For SrHf2SnO6 (P4/mmm), the aim is a band gap of 3.02 eV, within 0.01 eV, by adjusting the pressure. Each run is calculated with PBEsol in Quantum ESPRESSO 7.5. Calculations are available only at 0, 2, 4 and 6 GPa.

At 0 GPa, the first run yields 2.95 eV. The first run, at the extreme end of the available settings, gives a value below the target, so only the settings on one side remain. The next is 4 GPa, which gives 3.02 eV. The search thus ends after two runs, the target of 3.02 eV being met within the tolerance.